MgZnSe2 (R-3m): finding the right shear strain between [11-20] and [0001] for a target mean nearest-neighbour distance

This search looks for the shear strain between [11-20] and [0001] that brings the mean nearest-neighbour distance of MgZnSe2 (R-3m) to 2.68 Å (tolerance 0.01 Å). Calculations use r2SCAN in GPAW. The available settings are limited to 0, +1.12, +2.25 and +3.38 %, and the answer must be sought among these.

The first run, at +3.38 %, gives 2.62 Å. First run was at the edge of the available settings, and the value fell short. That leaves only settings on one side to try. Running +1.12 % next: 2.66 Å. A straight line through the last two runs hits the target at about 0.0 %. The nearest available setting is 0 %, which gives 2.68 Å. That is within the tolerance, so the search stops here after three runs.